# The volume per atom of crystals of two elements: locating a match

We search among 10 crystals of two elements for one with a volume per atom of 31.767 Å³ within 0.700 Å³, computing one candidate after the other with r2SCAN in VASP. The table below lists the known mean atomic mass of each candidate.

| candidate | mean atomic mass (u) |
|---|---|
| GeS (wurtzite) | 52.34 |
| CoAg (R-3m) | 83.40 |
| Ga3Ag (Cmmm) | 79.26 |
| OsP2 (Pnnm) | 84.06 |
| Al3Ni (P-6m2) | 34.91 |
| FeSe (rock salt) | 67.41 |
| AsTe (P6_3/mmc) | 101.26 |
| GaRu3 (Cu3Au type) | 93.23 |
| YSb (CsCl type) | 105.33 |
| Cs2Se (P6_3/mmc) | 114.93 |

To choose candidates, we use a trend from earlier results: among crystals of two elements, a higher mean atomic mass mostly comes with a larger volume per atom.

First we compute Al3Ni and find a volume per atom of 14.087 Å³.

That is too low, so we take a crystal with a higher mean atomic mass: Ga3Ag, with 79.26 u. It gives 17.475 Å³.

Since the value is too low, we choose Cs2Se, with a higher mean atomic mass of 114.93 u, and obtain 41.988 Å³.

Fitting a straight line to the last two results places the target at a mean atomic mass of about 100.06 u. AsTe, at 101.26 u, is the closest of those left, and its result is 31.496 Å³.

This meets the target 31.767 Å³, so this crystal is the one we look for. The search ends after four runs.